# Choosing the share of K replaced by Na at which K2Te (antifluorite) attains a required maximum zone-centre vibration frequency

We want the share of K replaced by Na at which K2Te (antifluorite) has a maximum zone-centre vibration frequency of 134.4 cm⁻¹, within 3.0 cm⁻¹. To find it, runs are made with PBE in VASP. The choice of settings is limited to 0, 25, 50, 75 and 100 %, and no further values can be calculated.

We begin at 50 %, which gives 159.4 cm⁻¹. This is above the target. With only one result, the direction is not yet known, so a second run at 75 % is needed. It yields 169.0 cm⁻¹. Going in that direction made matters worse. A run at 25 %, on the other side, gives 145.0 cm⁻¹. A linear estimate from the last two runs puts the target at roughly 3 %. We therefore run at 0 %, the closest available setting, and obtain 135.1 cm⁻¹. This is within the tolerance of the target, and the search is complete.